Band gap of InSb (wurtzite) and the thickness of a film with (10-10) faces required for a given value

At what thickness of a film with (10-10) faces does the band gap of InSb (wurtzite) reach 0.68 eV, within 0.04 eV? Calculations with PBE in VASP are used to answer this. Results can be obtained at 4, 8.1, 12.1 and 16.1 Å and at no other setting.

Starting at 4 Å, one obtains 1.08 eV. At the extreme setting used first, the value was too high. This leaves only the settings on one side to be tried. The run at 12.1 Å gives 0.48 eV. The target falls between the results at 4 Å and 12.1 Å. The setting 8.1 Å lies between them, and there the result is 0.71 eV. That result lies within the tolerance, and the search is complete.

For reference, the runs are set out below in the order in which they were made.

| thickness (Å) | band gap (eV) |
|---|---|
| 4 | 1.08 |
| 12.1 | 0.48 |
| 8.1 | 0.71 |